I want the biaxial strain in the (001) plane at which YScGa4N6 (Cm) has a strain normal to the plane of 1.665 %, to within 0.200 %. The runs are PBE calculations in VASP. The settings available to me are -2.4, -1.2, +1.2 and +2.4 %, and no others.

I start at -1.2 %, which gives 1.119 %.

The last result is too low, and a crystal that is stretched in a plane usually gets thinner across it. I therefore chose -2.4 % as the next setting. Result: 2.244 %. Neither -2.4 % nor -1.2 % gets within the tolerance of the target, although 1.665 % lies between their results and no setting lies between them. I record -1.2 % as closest, at 1.119 %. By linear interpolation, 1.665 % would be reached at about -1.8 %.